**Searching crystals of four elements for a wanted mean nearest-neighbour distance**

Which of 10 crystals of four elements has a mean nearest-neighbour distance of 1.694 Å, within 0.030 Å? We calculate the mean nearest-neighbour distance for one candidate at a time. Each run uses PBE in CP2K.

The table below lists the candidates with their known mean atomic mass.

```
candidate    structure  mean atomic mass (u)
CaGaGeH           P3m1                  45.9
Sc3BiTe4Se2         Pm                 101.2
BaSrHf2O6        I-42m                  67.8
Zr2HfTiO8        P-42m                  44.7
In4SbAsP2        P-4m2                  89.7
Zn4TeSeS2         P3m1                  66.5
GaInBiI         P6_3mc                 130.1
TaGaGeC            R3m                  83.8
ScAlIn2O6           R3                  39.8
ScCuSi2O6         C2/c                  26.1
```

We know something about crystals of four elements from earlier results. Their mean atomic mass and mean nearest-neighbour distance mostly rise together. So a candidate with a higher mean atomic mass likely has a larger mean nearest-neighbour distance.

The first candidate is GaInBiI. Its mean nearest-neighbour distance comes out as 2.893 Å. This is too high. So we pick a crystal with a lower mean atomic mass: ScCuSi2O6, with 26.1 u. It gives 1.686 Å. This crystal meets the tolerance. The search ends after two runs.